Calculations with PBE in Quantum ESPRESSO 7.5 are used to find at which biaxial strain in the (001) plane the strain normal to the plane of PbTe (rock salt) comes to 0.049 %, within 0.010 %. Calculations can be done at -1, -0.5, +0.5 and +1 % only.

A first calculation at +0.5 % yields -0.052 %. The value so far is too low. Since a crystal that is stretched in a plane usually gets thinner across it, the next setting is -0.5 %. It gives 0.053 %. This is within the tolerance, so the search ends.